# Matching a wanted band gap within crystals of four elements: a computational search

Using CP2K 2026.2 with PBE, we calculate the band gap of 12 crystals of four elements, one at a time, until one reaches 1.797 eV within 0.070 eV. From earlier calculations, the candidates have the following values of formation energy.

| candidate | formation energy (eV/atom) |
|---|---|
| TiAlPdAs (Pmn2_1) | −0.5226 |
| ScAlBi2O6 (P-6m2) | −1.9882 |
| HfTi2SnO8 (P2) | −2.7350 |
| ReW2S6O3 (Cmmm) | −0.6873 |
| SrHfCO (R3m) | −1.4628 |
| Al8NiRhIr2 (C222) | −0.5658 |
| Cs2Sn2Br3Cl3 (P-4m2) | −1.4105 |
| AlGaInAs3 (Cm) | −0.3365 |
| Na8TeSeO10 (P1) | −1.3490 |
| Zr2TiTaSi4 (Pmm2) | −0.4489 |
| ScAlGaN3 (P3m1) | −0.9954 |
| Ta2RuCN2 (Cm) | −0.4839 |

Among crystals of four elements, a higher formation energy has mostly gone with a smaller band gap in earlier results. We use this to pick candidates. Our first calculation, for TiAlPdAs, yields 0.000 eV. The value is too low, and ScAlBi2O6, having a lower formation energy of −1.9882 eV/atom, is therefore examined. It gives 1.178 eV. Since the value falls short, we try HfTi2SnO8, whose formation energy is lower at −2.7350 eV/atom. It gives 2.914 eV. We stop the search after three runs. Our results indicate a formation energy in the range from −2.7350 eV/atom to −1.9882 eV/atom for the wanted crystal, aiming at 1.797 eV. None of the candidates not yet tried falls within this window. ScAlBi2O6's result, 1.178 eV, came closest.